Our task is to find, among 12 crystals of space group C2/m, a crystal whose shear modulus equals 41.73 GPa within 5.00 GPa. Calculations with PET-OMat-S in UPET 0.3.1 are carried out for one candidate at a time. Earlier work has established the mean nearest-neighbour distance of all candidates. The values are as follows.

| candidate | mean nearest-neighbour distance (Å) |
|---|---|
| TiIn6W | 2.98 |
| TiMo2SnS8 | 2.44 |
| Co3PtSi8 | 2.33 |
| Mg | 3.17 |
| Hf2TaW2C5 | 2.20 |
| MnRhSb6 | 2.64 |
| Nb4V2C3N3 | 2.14 |
| LiMgAgTe2 | 2.90 |
| Mn2Fe2Co | 2.42 |
| Cd4Co3 | 2.58 |
| Al2GaIn3N6 | 2.16 |
| Sc5GaN6 | 2.22 |

Since earlier results for crystals of space group C2/m show that a larger mean nearest-neighbour distance mostly accompanies a lower shear modulus, we let the mean nearest-neighbour distance guide the choice. The search starts at Nb4V2C3N3, whose calculated shear modulus is 139.42 GPa. The value lies above the target, which points to a crystal with a larger mean nearest-neighbour distance. For MnRhSb6, with 2.64 Å, the result is 41.75 GPa. This crystal is therefore the one sought, and the search ends here.